### Search over share of Ge replaced by Sb for a target lattice parameter c of Ge3Sn2 (Cm)

At which share of Ge replaced by Sb does the lattice parameter c of Ge3Sn2 (Cm) reach 10.6313 Å, within 0.0100 Å? PBEsol calculations in the unnamed code answer this. No setting other than 0, 5.56, 8.33 and 16.67 % can be run.

We start at 0 % and obtain 10.4234 Å. The first run used an end setting of the range and its result was too low, so only settings on one side remain. The next is 8.33 %, which gives 10.5211 Å. The linear estimate from the last two runs is about 17.7 %, so the next run is at 16.67 %, the closest available setting: 10.6303 Å. That meets the target 10.6313 Å within the tolerance. Search complete after three runs.